A target Debye temperature among crystals that contain silicon

For 11 crystals that contain silicon, the Debye temperature is calculated with LDA in SIESTA, candidate by candidate, until one reaches 245.68 K within 20.00 K. The table below gives the known mean atomic mass for every candidate.

```
candidate           mean atomic mass (u)
ScSi3 (Cu3Au type)                    32
SiSn (rock salt)                      73
Sr2SiGeO6 (Fm-3m)                     37
Mg4SiGe (P4/mmm)                      33
SiC (P6_3mc)                          20
CaSiGe (R3m)                          47
Si5Sn3 (P-43m)                        62
SnSiO4 (F-43m)                        35
SiSn (P6_3mc)                         73
MnSi (CsCl type)                      42
Si7Sn (I-42m)                         39
```

In crystals that contain silicon, the Debye temperature is mostly lower when the mean atomic mass is higher, as earlier results show. The search uses this trend to pick candidates. Calculation of Si5Sn3 comes first and gives 368.04 K. Too high. The next candidate, SiSn (rock salt), has a higher mean atomic mass of 73 u and gives 258.78 K. The value meets the target 245.68 K within the tolerance, so this crystal is the result of the search.